The strain along [0001] under uniaxial stress at which AlGaPN (P3m1) reaches a target maximum zone-centre phonon frequency without LO shift

The question was at which strain along [0001] under uniaxial stress the maximum zone-centre phonon frequency without LO shift of AlGaPN (P3m1) comes to 536.4 cm⁻¹, within 1.0 cm⁻¹. We answered it with LDA calculations in CP2K 2026.2. Calculations are available only at 0, +1, +2 and +3 %.

The first run, at +3 %, gave 526.5 cm⁻¹. The search began at an extreme setting. That run gave a value below the target. All remaining candidates therefore lie on one side. The next run, at +1 %, gives 548.0 cm⁻¹. A straight line through the last two runs reaches the target at about +2.1 %. The nearest available setting is +2 %, which gave 536.5 cm⁻¹. This meets the tolerance. In total, the search required three runs.